For InSe (single layer) I wanted the share of Se replaced by S at which the band gap reaches 1.802 eV, within 0.010 eV. I searched for it with PBEsol calculations in GPAW 26.7.0. The settings are limited to 0, 25, 50, 75 and 100 %, so any run has to use one of them.

At 25 %, the first run gave 1.737 eV. The result lies below the target, but one run says nothing about the direction, so I added a run at 0 %. That gave 1.691 eV.

Drawing a straight line through the last two results, I expected the target near 60 %. The closest setting I could use was 50 %, which gave 1.798 eV. Since this lies within the tolerance, no further runs were needed. The search took three runs in total.